Which of 12 crystals of four elements has a band gap of 1.909 eV, to within 0.080 eV? The band gap is obtained candidate by candidate from r2SCAN calculations in VASP. All structures had been relaxed with PBE prior to the calculations reported here. The table below lists the candidates together with their known mean atomic mass.

| candidate | mean atomic mass (u) |
|---|---|
| ZrMnOsMo (I-4m2) | 108 |
| Sc3GaTe5Se (Pm) | 92 |
| HfMn2SnO6 (R3) | 50 |
| Sr2ZrSi2O8 (P4bm) | 35 |
| BaZrAl2O6 (P4/mmm) | 38 |
| Ni3Ir3Si2Ge (P-6) | 98 |
| CdHgTeS (P2) | 118 |
| AlIn3Sb2P2 (Amm2) | 85 |
| Ba2RuSnO6 (P4/mmm) | 59 |
| Zr3Ti3MoN7 (Cm) | 44 |
| SiGeSn2O8 (Pm) | 39 |
| Zn2HgSn3P6 (P-4m2) | 73 |

In earlier work on crystals of four elements, crystals with a higher mean atomic mass were mostly found to have a smaller band gap. The search uses this tendency to select candidates.

For the first candidate, CdHgTeS, the calculation gives 0.681 eV. A result below the target calls for a crystal with a lower mean atomic mass. The next candidate, Sc3GaTe5Se (92 u), gives 0.000 eV. Contrary to the guide, the result for Sc3GaTe5Se lies further from the target. The mean atomic mass alone does not decide the outcome, so the search proceeds. Since the result is too low, Zr3Ti3MoN7 is chosen next for its lower mean atomic mass (44 u). Its calculation yields 0.000 eV. Since the result is too low, Sr2ZrSi2O8 is chosen next for its lower mean atomic mass (35 u). Its calculation yields 4.395 eV. Following a straight line through the two most recent results leads to a mean atomic mass near 40 u. The next candidate is therefore SiGeSn2O8, at 39 u, giving 1.864 eV. This crystal is therefore the one sought, and the search ends.